At which biaxial strain in the (0001) plane does HfMoN2 (P-3m1) have a density of 11.561 g/cm³? A deviation of up to 0.030 g/cm³ is accepted. The search uses PET-OMat-S calculations run in UPET. No runs can be made at settings other than -4.5, -3, -1.5 and 0 %.

The search starts at 0 %. The result is 11.372 g/cm³. The current value is too low. It is known that stretching a crystal usually lowers its density. The next setting is chosen on that basis. The run uses -3 %. It gives 11.800 g/cm³.

The last two results define a straight line. It meets the target near -1.3 %. The next run is at -1.5 %, the nearest available setting, and gives 11.573 g/cm³. The target of 11.561 g/cm³ is met within the tolerance. The search stops here.

The table below lists all runs described above, in the order in which they were made.

```json
[
  {"strain (%)": 0, "density (g/cm³)": 11.372},
  {"strain (%)": -3, "density (g/cm³)": 11.800},
  {"strain (%)": -1.5, "density (g/cm³)": 11.573}
]
```